Searching crystals of four elements for a chosen effective hole mass

We search 13 crystals of four elements for an effective hole mass of 1.17 mₑ, within 0.10 mₑ. Candidates are calculated one by one with PBE in VASP. The minimum direct gap of every candidate is known from earlier calculations. The table lists them.

```
candidate	structure	minimum direct gap (eV)
CsCdI2Cl	Pmmm	1.738
Mg2SiCO6	R32	4.497
Ga2In2AsP3	Pm	0.385
CaSc2SnO6	R-3	3.988
La3AgGeS7	P6_3	2.033
SrHgPbSe3	P-6	0.889
ZrHfTi2O8	Cmm2	2.390
Al4SbAsP2	Amm2	0.639
Li2ZnSnSe4	I-4	1.484
Cs4RbI3Br2	P4/mmm	3.686
BaPbI2F2	R-3m	2.327
ZnCdPb6Se8	P2/m	0.476
AlGaSbP	Cm	0.482
```

Among crystals of four elements, those with a larger minimum direct gap mostly have a larger effective hole mass, according to earlier results. The search follows this.

The first candidate is Al4SbAsP2. Its effective hole mass comes out as 0.26 mₑ. The value is too low. Next comes CsCdI2Cl, whose minimum direct gap is larger, at 1.738 eV. It gives 0.62 mₑ. A straight line through the last two results puts the target at a minimum direct gap of about 3.417 eV. The closest remaining candidate is Cs4RbI3Br2, at 3.686 eV. It gives 1.29 mₑ. This lies above the target. We move to a smaller minimum direct gap and pick ZrHfTi2O8 (2.390 eV). It gives 2.55 mₑ. The rule of thumb failed for ZrHfTi2O8. Its result is further from the target, so minimum direct gap is not the whole story. The search continues. Since the value is too high, the next candidate has a smaller minimum direct gap. That is La3AgGeS7, with 2.033 eV. Its result is 1.11 mₑ. The target was 1.17 mₑ, and this crystal meets it. We stop after five runs.